The target is a lattice parameter a of 4.2635 Å, with a tolerance of 0.0400 Å, among 14 crystals of space group P3m1. Each candidate is calculated in turn with PBE+D3(BJ) in CP2K 2026.2.

The following table lists the known mean atomic mass of each candidate.

```
candidate  mean atomic mass (u)
InCuO2                       53
In2TlP3                      88
Hg2PI                       140
Al4Te2SeS                    59
SiGe4Pb3                    118
In6PN5                       66
GaIn3Se3S                    85
AlIn2SbN2                    68
Al4Se3S                      47
Cd2SeS                       84
AlIn2As3                     80
AlIn2Sb3                    104
GaIn3Te4                    116
Sn2Se3S                      84
```

Within crystals of space group P3m1, earlier results point to a larger lattice parameter a for those with a higher mean atomic mass, in most cases. This serves as a guide in the search.

Starting with AlIn2As3, the calculation gives 4.2219 Å. Too low. The search turns to Cd2SeS, whose mean atomic mass of 84 u is higher, and finds 4.2535 Å. With this result, the search has found its crystal.